## Locating a desired minimum direct gap among crystals that contain oxygen

Which of 14 crystals that contain oxygen comes to a minimum direct gap of 1.6 eV, within 0.1 eV? Calculations with PBEsol in SIESTA, made one candidate at a time, answer this.

For each candidate, the formation energy was already available from earlier calculations. These values are as follows.

\begin{tabular}{lrr}
\hline
candidate & structure & formation energy (eV/atom) \\
\hline
ScIn3Cd2O8 & R-3m & -1.97 \\
Lu2ScGaO6 & P-6m2 & -3.23 \\
CaHfSO2 & P4/mmm & -2.82 \\
MgAlInO4 & R3m & -2.46 \\
Ba4NaSb3O & I4/mcm & -1.45 \\
Mg2Zn3O5 & R3m & -2.09 \\
YScIn2O6 & P-3m1 & -2.60 \\
Hf2SnPb3O9 & Cm & -2.36 \\
La2HfZnO6 & Fm-3m & -3.08 \\
V2MoO8 & Cmm2 & -2.22 \\
Sr2TaAlO6 & Fm-3m & -3.29 \\
InGaZnO4 & Imma & -1.73 \\
ZrAl2PbO6 & P4/mmm & -2.68 \\
HfSi2GeO8 & P2/m & -2.62 \\
\hline
\end{tabular}

In earlier results for crystals that contain oxygen, those with a higher formation energy mostly had a smaller minimum direct gap. I relied on this when choosing the next candidate.

A first calculation for La2HfZnO6 gave 2.5 eV. This is too high, so I turned to a crystal with a higher formation energy: MgAlInO4, whose formation energy is -2.46 eV/atom. It gave 2.8 eV. Against expectation, MgAlInO4 moved the value away from the target, and the formation energy is therefore not the whole story. As the result was above the target, the next candidate needed a higher formation energy. Ba4NaSb3O, with -1.45 eV/atom, gave 0.9 eV. I estimated the required formation energy at about -1.82 eV/atom with a straight line through the last two points. InGaZnO4, at -1.73 eV/atom, was the closest match left and gave 1.6 eV. With this result inside the tolerance, this crystal is the one sought, found after four runs.